Screening of crystals that contain sodium for a target maximum atomic spin moment

It is to be found which of 8 crystals that contain sodium reaches a maximum atomic spin moment of 0.676 μB to within 0.100 μB. For this, PBE calculations in SIESTA are run on one candidate at a time. All calculations were performed on structures previously relaxed with PBEsol.

Values of density of states near the Fermi level from earlier calculations are given below for each candidate.

<table>
<tr><th>candidate</th><th>structure</th><th>DOS within 0.2 eV of the Fermi level (states/eV per atom)</th></tr>
<tr><td>Na2MnNiO4</td><td>I-4m2</td><td>0.272</td></tr>
<tr><td>Na5NiSO2</td><td>P4/mmm</td><td>0.612</td></tr>
<tr><td>Cs2NaMnF6</td><td>Fm-3m</td><td>0.495</td></tr>
<tr><td>NaRu3Si2</td><td>P6/mmm</td><td>0.987</td></tr>
<tr><td>NaMnH4</td><td>Cmmm</td><td>0.198</td></tr>
<tr><td>Na2NiGeO4</td><td>P-3m1</td><td>0.506</td></tr>
<tr><td>NaLaTaFeO6</td><td>F-43m</td><td>0.196</td></tr>
<tr><td>NaScMn4As4</td><td>C2/m</td><td>0.572</td></tr>
</table>

The selection is guided by a trend seen in earlier results for crystals that contain sodium: where the density of states near the Fermi level is higher, the maximum atomic spin moment is mostly smaller. A first calculation was made for Na2MnNiO4, giving 3.360 μB. The last result lies above the target, which points to a crystal with a higher density of states near the Fermi level. Na5NiSO2, at 0.612 states/eV per atom, produces 0.757 μB. This is the crystal that was looked for, and no further candidates are examined. In total, two runs were required.